The aim is to find which of 9 crystals of space group C2/m that contain nitrogen has an effective hole mass of 1.304 mₑ, within 0.040 mₑ. The effective hole mass is calculated for one candidate at a time, with r2SCAN+rVV10 in the unnamed plane-wave code.

Earlier calculations give the band gap of every candidate. These values are collected in the table below.

| candidate | band gap (eV) |
|---|---|
| Sc4BN5 | 0.509 |
| Sc6GaN7 | 0.638 |
| Sr2SiN2Cl2 | 3.135 |
| Sc6BN7 | 0.479 |
| Sc4InN5 | 1.089 |
| AlB3N4 | 3.053 |
| Sc6InN7 | 0.860 |
| Y6AlN7 | 0.727 |
| Sc4GaN5 | 0.789 |

For crystals of space group C2/m that contain nitrogen, earlier results link band gap and effective hole mass. Those with a larger band gap mostly have a larger effective hole mass. This relation guides the choice.

1. The first calculation is for Sr2SiN2Cl2. It yields an effective hole mass of 1.990 mₑ.
2. Since the result lies above the target, a crystal with a smaller band gap is taken next: Sc6InN7, at 0.860 eV, which gives 0.472 mₑ.
3. Being below the target, this calls for a candidate with a larger band gap. AlB3N4, at 3.053 eV, gives 1.309 mₑ.

This crystal is therefore the one that was sought.